Which of 11 films with (10-11) faces has an ionisation energy of 5.38 eV, within 0.20 eV? To answer this, the ionisation energy was calculated one candidate at a time using r2SCAN in VASP. From earlier calculations, the mean nearest-neighbour distance is available for every candidate, as shown in the following table.

```
candidate           crystal structure    film  mean nearest-neighbour distance (Å)
BaCd2P2(10-11)                  P-3m1   3.4 Å                                2.699
CaZn2Sb2(10-11)                 P-3m1   6.8 Å                                2.726
B(10-11)                         R-3m   4.0 Å                                1.680
GeSb2Te2Se2(10-11)               R-3m  10.6 Å                                2.711
CaZn2P2(10-11)                  P-3m1  12.3 Å                                2.476
CaMg2Sb2(10-11)                 P-3m1   7.1 Å                                2.818
GaSiO3(10-11)                   P-31m  10.1 Å                                1.761
BeF2(10-11)                    P6_222  10.0 Å                                1.501
TiO2(10-11)                    P6_222   7.8 Å                                1.812
LuInO3(10-11)                     R-3   9.2 Å                                2.103
CdTiO3(10-11)                     R-3   4.3 Å                                1.885
```

Since earlier results for films with (10-11) faces show that a larger mean nearest-neighbour distance generally comes with a lower ionisation energy, this was used as a guide in the search.

The first candidate is BaCd2P2(10-11), whose ionisation energy comes out as 4.01 eV. Because the last result is too low, CaZn2P2(10-11) was taken next, as its mean nearest-neighbour distance of 2.476 Å is smaller, and the calculation gives 5.03 eV. Since the result is too low, I chose a crystal with a smaller mean nearest-neighbour distance next, namely LuInO3(10-11) (2.103 Å), and it gives 5.27 eV. As this falls within the allowed deviation from 5.38 eV, this crystal is the one that was sought, and the search stopped here.